Our aim is a density of 3.018 g/cm³ for Li6BrF5 (P2/m), within 0.020 g/cm³. The setting to vary is the pressure, and each run is a PBE calculation in VASP 6.6.1. Runs can be done at 0, 2, 4 and 6 GPa, but not at any setting in between or beyond.

The first run, at 0 GPa, gives 2.645 g/cm³. The value we have is too low, and we know that pressure raises the density. That points us to 4 GPa. This run gives 2.898 g/cm³. From a straight line through the two latest results, the target should be reached at about 5.9 GPa. Running at 6 GPa, the nearest option, gives 3.005 g/cm³. That is close enough to the target of 3.018 g/cm³, so the search ends after three runs.